**Control of the density of InN (rock salt) through the share of In replaced by Sc**

This section finds the share of In replaced by Sc that gives InN (rock salt) a density of 6.46 g/cm³, within 0.20 g/cm³. All runs used PET-OMAD-S as implemented in UPET 0.3.1. Only 0, 25, 50, 75 and 100 % are available as settings for the runs.

At 25 %, the result is 7.54 g/cm³.

The value exceeds the target. A second run at 50 % gives 6.54 g/cm³. The result is close enough to 6.46 g/cm³, so no further runs were needed.